The mean nearest-neighbour distance of Ba2LaFe3O9 (P-3m1) as a function of pressure

The aim is the pressure that brings the mean nearest-neighbour distance of Ba2LaFe3O9 (P-3m1) to 2.0572 Å within 0.0020 Å. The calculations use LDA in VASP. Calculations are available only at 0, 2.5, 5 and 10 GPa.

Starting at 0 GPa, we obtain 2.0670 Å. It is known that pressure usually brings the atoms closer together. As the result was too high, the search moved to 5 GPa and obtained 2.0502 Å. A straight line through the two most recent points meets the target near 2.9 GPa. The run at 2.5 GPa, the nearest possible setting, yields 2.0583 Å. This value falls within the tolerance, and no further runs are needed.